### Films with (10-10) faces that contain aluminium: looking for a chosen surface energy

The aim is a crystal with a surface energy of 0.8 J/m², within 0.1 J/m², chosen from 10 films with (10-10) faces that contain aluminium. Candidates are calculated one by one with PBE in GPAW 26.7.0. For each candidate the mean nearest-neighbour distance is already available from earlier calculations. I list them here.

<table>
<tr><th>candidate</th><th>crystal structure</th><th>film</th><th>mean nearest-neighbour distance (Å)</th></tr>
<tr><td>Al3Cu2(10-10)</td><td>P-3m1</td><td>14.4 Å</td><td>2.48</td></tr>
<tr><td>Al6Cu2Ru(10-10)</td><td>P-3m1</td><td>14.1 Å</td><td>2.48</td></tr>
<tr><td>Al(10-10)</td><td>hcp</td><td>4.9 Å</td><td>2.78</td></tr>
<tr><td>AlN(10-10)</td><td>wurtzite</td><td>13.6 Å</td><td>1.86</td></tr>
<tr><td>Li3Sc2AlAs3I3(10-10)</td><td>P31m</td><td>6.0 Å</td><td>2.62</td></tr>
<tr><td>AlP(10-10)</td><td>wurtzite</td><td>16.8 Å</td><td>2.36</td></tr>
<tr><td>ScAl3O6(10-10)</td><td>P-3m1</td><td>10.9 Å</td><td>1.88</td></tr>
<tr><td>KAlMo2O8(10-10)</td><td>P-3m1</td><td>4.9 Å</td><td>1.80</td></tr>
<tr><td>AlIn5N6(10-10)</td><td>P31m</td><td>10.5 Å</td><td>2.04</td></tr>
<tr><td>AlAs(10-10)</td><td>wurtzite</td><td>14.0 Å</td><td>2.45</td></tr>
</table>

Among films with (10-10) faces that contain aluminium, a larger mean nearest-neighbour distance has mostly gone with a lower surface energy in earlier results, so I let that steer the search.

1. The first candidate is Al6Cu2Ru(10-10). It gives 1.5 J/m².
2. Since the value lies above the target, I choose a crystal with a larger mean nearest-neighbour distance. This is Al(10-10) (2.78 Å), which gives 0.7 J/m².

That meets the target 0.8 J/m² within the tolerance, so the search ends with this crystal.